AgAu2Sn (P-6m2): search over biaxial strain in the (0001) plane for a target density

Aim of this series: the biaxial strain in the (0001) plane giving AgAu2Sn (P-6m2) a density of 12.421 g/cm³ within 0.010 g/cm³, found from runs with LDA in SIESTA. Only the settings -2, -1, 0, +1 and +2 % were available for runs.

First run at 0 %: 12.395 g/cm³.

So far the result was too low. It is known that stretching a crystal usually lowers its density. On that basis -2 % was chosen next. It gave 12.568 g/cm³.

Between -2 % and 0 % the result crossed the target, so -1 % was tried next, giving 12.468 g/cm³.

Between the neighbouring settings -1 % and 0 % the result crossed the target, 12.421 g/cm³, but neither run landed within the tolerance. Best result: 0 %, giving 12.395 g/cm³. A straight-line estimate placed the target near -0.4 %.

Each run described above is listed here in the order it was done.

| strain (%) | density (g/cm³) |
|---|---|
| 0 | 12.395 |
| -2 | 12.568 |
| -1 | 12.468 |